Which of the crystals that contain calcium comes closest to a target minimum direct gap?

We look for a crystal with a minimum direct gap of 4.059 eV, give or take 0.100 eV, among 14 crystals that contain calcium. The calculations use HSE06 in VASP 6.6.1 and are done for one candidate at a time. A relaxation with PBEsol preceded these calculations and provided the crystal structures. The following table gives the known mean atomic mass of each candidate.

| candidate | mean atomic mass (u) |
|---|---|
| CaTi2ZnO6 (P4/mmm) | 29.72 |
| Ca3SbN (Pm-3m) | 51.20 |
| SrCaSn2O6 (Fm-3m) | 46.11 |
| CaBr2 (Pnnm) | 66.63 |
| CaSc2TiO6 (Imm2) | 27.39 |
| CaCdAsBr (P-6m2) | 76.83 |
| Ca3ZrTi2O9 (P-3m1) | 30.08 |
| CaGaInTe4 (I-4) | 105.00 |
| CaH2 (fluorite) | 14.03 |
| CaBe2P2 (P-3m1) | 24.01 |
| NaCaSb (P4/nmm) | 61.61 |
| CaTi2PbO6 (P4/mmm) | 43.90 |
| Ca2TiSnO6 (P4/mmm) | 34.27 |
| Ca4As2O (I4/mmm) | 46.59 |

Among crystals that contain calcium, a higher mean atomic mass mostly goes with a smaller minimum direct gap, according to earlier results. This helps us choose the next candidate.

For the first candidate, CaGaInTe4, we obtain a minimum direct gap of 1.448 eV. Since the value is too low, we look for a lower mean atomic mass. NaCaSb, at 61.61 u, gives 1.992 eV. This is too low, so we turn to a crystal with a lower mean atomic mass: CaSc2TiO6, with 27.39 u. It gives 4.603 eV. Drawing a straight line through the last two points, we expect the target near a mean atomic mass of 34.52 u. The closest remaining candidate is Ca2TiSnO6, at 34.27 u, which yields 3.963 eV. Since this crystal meets the target, the search is finished after four runs.